Which of 11 crystals that contain phosphorus has a Young's modulus of 79.7 GPa, within 3.0 GPa? The Young's modulus is calculated with MACE-MPA-0 in MACE 0.3.16, one candidate at a time.

For each candidate, the mean nearest-neighbour distance from earlier calculations is:

| candidate | structure | mean nearest-neighbour distance (Å) |
|---|---|---|
| B6SbAsP4 | C222 | 2.01 |
| AlGa5As5P | P3m1 | 2.46 |
| Cd3AsP | Cmme | 2.72 |
| BaLiP | P-62m | 3.01 |
| Y2PTe2Se | P-3m1 | 2.85 |
| MgCdSi2P4 | I-4 | 2.35 |
| FeCuP2O7 | C2 | 1.62 |
| AlPS4 | I-4 | 2.11 |
| Ga2In4As5P | Cm | 2.53 |
| AlIn2As2P | Imm2 | 2.49 |
| AlGa3P2N2 | Cmm2 | 2.09 |

Among crystals that contain phosphorus, those with a larger mean nearest-neighbour distance have mostly had a lower Young's modulus in earlier results, and the search uses this. Starting with BaLiP gives a Young's modulus of 30.6 GPa. The value falls short of the target, so the next candidate has a smaller mean nearest-neighbour distance. Ga2In4As5P, at 2.53 Å, gives 65.1 GPa. Drawing a straight line through the two most recent results points to a mean nearest-neighbour distance of roughly 2.33 Å. Among the candidates left, MgCdSi2P4 lies closest, at 2.35 Å, and its calculation returned 82.1 GPa. The result is within the tolerance. This crystal is the one sought, found after three runs.